Which pressure gives CaLaTi2O6 (Fm-3m) a lattice parameter a of 7.7929 Å, to within 0.0040 Å? Calculations with r2SCAN in the unnamed plane-wave code are used to find out. Consider only 0, 1.5, 3, 4.5 and 6 GPa, since runs at any other setting are not possible here.

At 4.5 GPa, the calculation yields 7.7345 Å. The value so far is too low. Since pressure usually shortens the lattice parameters, the next setting is 3 GPa. It gives 7.7527 Å. A linear estimate based on the last two runs gives about -0.3 GPa. At 0 GPa, the nearest available setting, the result is 7.7908 Å. The value is accepted. In total, three runs were made.